## Search for the pressure that gives KYSn2O6 (Amm2) the wanted density

The aim is to find the pressure at which KYSn2O6 (Amm2) has a density of 5.88 g/cm³ (within 0.01 g/cm³), using r2SCAN calculations carried out with VASP. At 0, 2.5, 5 and 7.5 GPa, and at no other setting, runs could be performed.

The first run, at 7.5 GPa, gives 6.05 g/cm³. So far the result is too high, and pressure raises the density. The search therefore moves to 5 GPa, where the value is 5.97 g/cm³. From a straight line through the two most recent results, the target should be met at roughly 2.2 GPa. At 2.5 GPa, the nearest available setting, the result is 5.88 g/cm³. Since this is within the tolerance, no further runs are needed, and the search is complete after three runs.